At which thickness of a film with (110) faces does the electron affinity of CdS (zinc blende) reach 4.35 eV, within 0.04 eV? I ran PBE calculations in GPAW 26.7.0 with local orbitals to find out. The runs are limited to the following settings: 4.2, 8.4, 12.5 and 16.7 Å.

First run at 4.2 Å: 3.74 eV. The value from the first run is too low, and that run used the end setting of the range. So the only settings worth trying are on the opposite side. With 8.4 Å the result is 4.36 eV. That meets the target of 4.35 eV within the tolerance. The search is finished.